## Finding a target density for WMoN2 (P-3m1) by varying the biaxial strain in the (11-20) plane

Our question is simple to state: what biaxial strain in the (11-20) plane brings the density of WMoN2 (P-3m1) to 12.79 g/cm³, to within 0.03 g/cm³? Calculations with PET-OMAD-S in UPET will tell us. Runs are available at 0, +1, +2 and +3 % and at no other settings.

Starting at +3 %, the calculation returns 12.43 g/cm³. Our current value is too low. Because stretching a crystal usually lowers its density, the next run uses +1 %, and the result is 12.77 g/cm³. This result is close enough to the target, so the search stops after two runs.